Density of states near the Fermi level of NiSi2 (fluorite) versus share of Ni replaced by Ru: search for a target value

We search for the share of Ni replaced by Ru that brings the density of states near the Fermi level of NiSi2 (fluorite) to 0.49 states/eV per atom, within 0.02 states/eV per atom, using PBE calculations in VASP 6.6.1. Runs can be made at 0, 50, 75 and 100 % and at no other settings.

The first run, at 100 %, gives 0.65 states/eV per atom.

With the value of the first run too high at the extreme setting, the search can proceed in one direction only. It continues with 75 %, giving 0.49 states/eV per atom.

The result meets the target of 0.49 states/eV per atom within tolerance, so the search stops here, after two runs.